### Finding the biaxial strain in the (0001) plane that sets the mean nearest-neighbour distance of ZnSiO3 (R32)

For ZnSiO3 (R32), the biaxial strain in the (0001) plane is adjusted until the mean nearest-neighbour distance comes to 1.8466 Å, within 0.0009 Å. The mean nearest-neighbour distance is calculated with rigid-ion Morse in LAMMPS. Runs are available only at -1, 0, +1 and +2 %.

Starting at 0 %, the calculation gives 1.8530 Å. The last result was too high. The next setting was chosen on the side indicated by a known effect. That effect is that stretching a crystal usually moves its atoms apart. With -1 %, the value is 1.8469 Å. This is within the tolerance of the target, so the search stops.